**Finding the share of Te replaced by Se that gives AgTe3 (Im-3m) the wanted volume per atom**

For AgTe3 (Im-3m), we search for the share of Te replaced by Se that gives a volume per atom of 20.4 Å³, within 0.3 Å³. Each run uses PBEsol in GPAW 26.7.0. Only 0, 33.3, 66.7 and 100 % are available as settings for the runs.

We start at 33.3 % and get 24.7 Å³. Since the value is too high and one point gives no direction, we add a run at 100 %, which yields 20.4 Å³. With this result inside the tolerance, the search is complete.